**Control of density in Ru (hcp) by strain along [0001] under uniaxial stress**

For Ru (hcp), the strain along [0001] under uniaxial stress is varied until the calculated density equals 12.107 g/cm³ within 0.010 g/cm³. All runs use PBE in CP2K. Only the following settings can be evaluated: -2, -1, 0, +1 and +2 %.

At 0 %, the initial run gives 12.171 g/cm³. With the result too high, the next setting is chosen on the side indicated by physics: stretching a crystal usually lowers its density. The run at +2 % returns 12.035 g/cm³. Drawing a straight line through the two most recent results gives an estimate of about +0.9 %. At +1 %, the nearest setting available, the value is 12.105 g/cm³. The search ends at +1 %, where the value is 12.105 g/cm³, within the tolerance of the target.